Our goal is a crystal with an effective hole mass of 1.08 mₑ, within 0.05 mₑ, among 12 crystals of three elements. With PBE+D3(BJ) in CP2K 2026.2, we calculate one candidate at a time until we find one. The structures entering these calculations come from an earlier relaxation with PBE. The following table shows the minimum direct gap for each candidate, as obtained in earlier calculations.

```json
[
  {"candidate": "Al5BP6 (Cm)", "minimum direct gap (eV)": 1.2},
  {"candidate": "Al4SbAs3 (P-43m)", "minimum direct gap (eV)": 0.7},
  {"candidate": "Li6MgO4 (P6_3mc)", "minimum direct gap (eV)": 4.2},
  {"candidate": "SrMg2P2 (P-3m1)", "minimum direct gap (eV)": 2.1},
  {"candidate": "GaIn4P5 (R3m)", "minimum direct gap (eV)": 0.3},
  {"candidate": "AlGa5N6 (Cm)", "minimum direct gap (eV)": 2.1},
  {"candidate": "Al5InP6 (Cm)", "minimum direct gap (eV)": 1.9},
  {"candidate": "Rb3GaP2 (C2/c)", "minimum direct gap (eV)": 1.2},
  {"candidate": "Cd6SeS5 (P3m1)", "minimum direct gap (eV)": 0.7},
  {"candidate": "GaAlP2 (R3m)", "minimum direct gap (eV)": 1.9},
  {"candidate": "Si2GeN4 (P2_1/m)", "minimum direct gap (eV)": 3.9},
  {"candidate": "Mg6SeS5 (P3m1)", "minimum direct gap (eV)": 2.7}
]
```

Earlier results for crystals of three elements show that those with a larger minimum direct gap mostly have a larger effective hole mass, and we use this to guide the choice of candidates.

As a first candidate we take Al5BP6, which gives 0.41 mₑ.

Too low. A crystal with a larger minimum direct gap should bring us closer, so we try Mg6SeS5 with 2.7 eV, which gives 0.72 mₑ.

Because the value is below the target, we look for a larger minimum direct gap and take Si2GeN4 (3.9 eV). Its result is 1.10 mₑ.

This crystal is therefore the one we were looking for, and the search ends here.